# Determination of the pressure at which Ge6Te3Se2S (C2/m) attains a prescribed mean nearest-neighbour distance

For Ge6Te3Se2S (C2/m), the pressure is sought at which the mean nearest-neighbour distance equals 2.8349 Å within a tolerance of 0.0010 Å. The calculations are done with PET-OMat-S in UPET 0.3.1. Calculations can be carried out only at the following settings: 0, 0.5, 1 and 1.5 GPa.

A first run is made at 0 GPa. It gives 2.8502 Å.

The current value is too high. It is known that pressure usually brings the atoms closer together, so the search continues with 0.5 GPa, which yields 2.8437 Å.

A straight line through the last two runs reaches the target at about 1.18 GPa. The nearest available setting is 1 GPa, which gives 2.8346 Å.

The result agrees with the target of 2.8349 Å within the tolerance, so the search is complete after three runs.